The aim is to find the strain along [110] under uniaxial stress at which the mean nearest-neighbour distance of TiSnPb2O6 (P4mm) reaches 2.0694 Å, within 0.0005 Å. This is determined by a series of PBE calculations in VASP 6.6.1. Within this study, a crystal can be evaluated at -1.2, 0, +1.2 and +2.4 % only.

The search begins at 0 %, where the result is 2.0654 Å. The result up to this point is too low. Given that stretching a crystal usually moves its atoms apart, the setting +1.2 % is examined next. It gives 2.0678 Å.

A straight line through the last two results reaches the target at about +2.0 %. The nearest available setting, +2.4 %, gives 2.0692 Å. This is within the tolerance around the target, and no further runs are needed. The search required three runs in total.

The runs described above are listed below in the order in which they were carried out.

```
strain (%)  mean nearest-neighbour distance (Å)
0                                        2.0654
1.2                                      2.0678
2.4                                      2.0692
```